Screen of crystals that contain tantalum by effective electron mass

For 13 crystals that contain tantalum, the question is which one has an effective electron mass of 3.20 mₑ, give or take 0.10 mₑ. The effective electron mass of each candidate is calculated in turn with PBE in VASP 6.6.1.

The table below lists the band gap of each candidate, taken from earlier calculations.

```json
[
  {"candidate": "K2TaAsO6 (Fm-3m)", "band gap (eV)": 1.7},
  {"candidate": "Ca2ScTaO6 (Pmm2)", "band gap (eV)": 2.9},
  {"candidate": "NaSr2Ta3O10 (P4/mmm)", "band gap (eV)": 2.1},
  {"candidate": "ScTa2GaO8 (Cm)", "band gap (eV)": 3.5},
  {"candidate": "TaSbO5 (Cc)", "band gap (eV)": 2.0},
  {"candidate": "Sr2ScTaO6 (C2/m)", "band gap (eV)": 3.4},
  {"candidate": "LuTa2AlSe8 (Cm)", "band gap (eV)": 0.5},
  {"candidate": "NaLiTa2O6 (Amm2)", "band gap (eV)": 2.6},
  {"candidate": "LuTa2BiSe8 (Cm)", "band gap (eV)": 0.5},
  {"candidate": "Rb2TaNbO6 (Fm-3m)", "band gap (eV)": 1.7},
  {"candidate": "SrYTaZnO6 (F-43m)", "band gap (eV)": 2.5},
  {"candidate": "SrLi2TaNbO7 (P4/mmm)", "band gap (eV)": 1.6},
  {"candidate": "Ta4AgBiO12 (P-1)", "band gap (eV)": 2.6}
]
```

Guided by earlier results for crystals that contain tantalum, the search assumes that a larger band gap mostly means a larger effective electron mass.

For Rb2TaNbO6, the first candidate, the result is 0.40 mₑ. Since the value is below the target, a candidate with a larger band gap is chosen: ScTa2GaO8, at 3.5 eV. Its result is 3.26 mₑ. This is the crystal that was looked for, so the search ends here.